Choosing from crystals of four elements by effective hole mass

The question is which of 12 crystals of four elements has an effective hole mass of 0.487 mₑ, within 0.060 mₑ. The effective hole mass is calculated with rev-vdW-DF2 in CP2K 2026.2, one candidate at a time. These values rest on structures relaxed with PBEsol. Below is the band gap of each candidate, taken from earlier calculations.

```
candidate,structure,band gap (eV)
ZrSi4GeN8,Pm,2.52
NaLiNb2O6,R3,3.19
Sn4P4I3Br,Cm,0.35
Mg2Cd3SeS4,Imm2,0.37
YSc2InN4,P2/m,0.77
LuAlGa2S6,R3,1.26
GaInTl2Se4,I-42m,0.37
Cd3Pb2SeS4,Imm2,0.90
Sc2AlGa2N5,R3m,0.73
Al2GaIn3N6,Cm,0.92
MgPb3Te2Se2,R3m,0.37
YScAlN3,P3m1,2.19
```

Earlier results for crystals of four elements show that those with a larger band gap mostly have a larger effective hole mass. I used this to choose the candidates. First candidate: LuAlGa2S6, giving 0.896 mₑ. That is too high, so the next candidate has a smaller band gap: Sc2AlGa2N5, at 0.73 eV. It gives 0.667 mₑ. Above the target. Mg2Cd3SeS4 has a smaller band gap, 0.37 eV, and gives 0.463 mₑ. So this crystal is the one that was wanted, and no further candidates need to be checked.